An electronic permittivity of 2.57, within 0.10, is to be found among 9 crystals of space group Fddd. Calculations with r2SCAN in the unnamed code are carried out for one candidate at a time.

The band gap of each candidate is known from earlier calculations and is listed in the table below.

```
candidate   band gap (eV)
K2Ag2GeSe4            1.6
Li2SO4                7.0
K2Na2GeSe4            2.0
Na2SeO4               4.4
LiH2N                 3.8
K2Au2GeSe4            1.7
NaH2N                 2.4
Na2SO4                5.9
K2Li2GeSe4            1.9
```

In earlier results for crystals of space group Fddd, the electronic permittivity mostly falls as the band gap rises, a larger band gap going with a lower electronic permittivity. This trend guides the selection.

1. For the first candidate, K2Na2GeSe4, the calculation gives 4.00.
2. This result is too high, so a crystal with a larger band gap is taken next: LiH2N, with a band gap of 3.8 eV. It gives 2.59.

The target of 2.57 is met within the tolerance, and the search among the crystals ends here.